We ask at which biaxial strain in the (0001) plane the mean nearest-neighbour distance of SnS2 (CdI2 type) reaches 2.5902 Å, within 0.0010 Å, and answer this with calculations using PBE+D3(BJ) in Quantum ESPRESSO. We restrict the runs to -0.75, 0, +0.75 and +1.5 %, and no intermediate settings are computed.

Starting at 0 %, we find 2.5825 Å. The current result is too low, and stretching a crystal usually moves its atoms apart. The next run therefore uses +0.75 % and yields 2.5900 Å. With this result inside the tolerance, the search concludes.